Among 10 crystals with the cubic perovskite structure, a crystal with an elastic constant C44 of 73 GPa (tolerance 4 GPa) is sought. Candidates are calculated one after the other with LDA using VASP.

Earlier calculations have given the formation energy for every candidate. These values are collected below.

```
candidate  formation energy (eV/atom)
PbTiO3                        −2.6740
NaMoS3                        −0.5903
NaMoSe3                       −0.2530
ZrSnO3                        −2.6694
SrZrO3                        −3.6563
TiSnO3                        −2.5852
NaMoO3                        −2.4070
SrTiO3                        −3.5859
RbAgF3                        −2.0625
BaTiO3                        −3.5272
```

Earlier results for crystals with the cubic perovskite structure show that a higher formation energy mostly goes with a lower elastic constant C44. This is used to guide the choice of candidates.

A first calculation is made for BaTiO3, giving 131 GPa. Too high a value calls for a higher formation energy, and RbAgF3, with −2.0625 eV/atom, is calculated next, yielding 16 GPa. A straight line through the last two results puts the target at a formation energy of about −2.7885 eV/atom. Of the candidates left, PbTiO3 comes nearest, at −2.6740 eV/atom. It gives 104 GPa. A straight line through the last two results puts the target at a formation energy of about −2.4586 eV/atom. Of the remaining candidates, NaMoO3 comes nearest (−2.4070 eV/atom) and gives 70 GPa. The search is ended here, since this crystal is the one sought. It was found after four runs.